# The minimum direct gap of Cu6Hg3As4S12 (R3) as a function of strain along [0001] under uniaxial stress

At which strain along [0001] under uniaxial stress does the minimum direct gap of Cu6Hg3As4S12 (R3) come to 0.40 eV, within 0.01 eV? I answered this with PBEsol calculations in VASP 6.6.1. Runs can be done at -1.5, 0, +1.5 and +3 % and at no other setting.

I began with a run at 0 % and got 0.37 eV. The result lies below the target, but one run says nothing about the direction, so I added a run at +3 %. That gave 0.30 eV.

The last two runs put the target at about -1.3 % on a straight line. At -1.5 %, the nearest available setting, I got 0.40 eV. Since this lies within the tolerance, no further runs were needed. The search took three runs in total.